# Identifying a crystal with the required Grüneisen parameter from among crystals of space group P6_3/mmc that contain oxygen

The task is to find which of 13 crystals of space group P6_3/mmc that contain oxygen has a Grüneisen parameter of 1.05, to within 0.04. The Grüneisen parameter is calculated for one candidate at a time with PBEsol in VASP.

Values of Debye temperature from earlier calculations are available for all candidates and are given here.

| candidate | elastic Debye temperature (K) |
|---|---|
| InCuO2 | 336.2 |
| ScInO3 | 479.8 |
| ScAuO2 | 320.8 |
| KNbO2 | 599.9 |
| GaAuO2 | 347.9 |
| LiO | 782.7 |
| KO | 319.1 |
| AlInO3 | 595.9 |
| InAuO2 | 257.8 |
| GaCuO2 | 473.3 |
| CuScO2 | 455.1 |
| GaInO3 | 498.2 |
| LiNbO2 | 679.1 |

Earlier results for crystals of space group P6_3/mmc that contain oxygen show that those with a higher Debye temperature mostly have a larger Grüneisen parameter. This guides the choice of candidates. The first calculation, for CuScO2, yields 0.40. This is below the target, so a crystal with a higher Debye temperature was chosen next: LiO, whose Debye temperature is 782.7 K. It gives 1.50. From the last two results, a linear estimate puts the target at a Debye temperature of roughly 648.7 K. Among those left, LiNbO2 is nearest with 679.1 K. It yielded 1.58. The result for LiNbO2 does not follow the trend with Debye temperature, so the Debye temperature is clearly not all that counts. Since the value is too high, the search moves to a lower Debye temperature and takes GaCuO2 (473.3 K), which yields 1.08. This crystal fits the target, and the search stops here.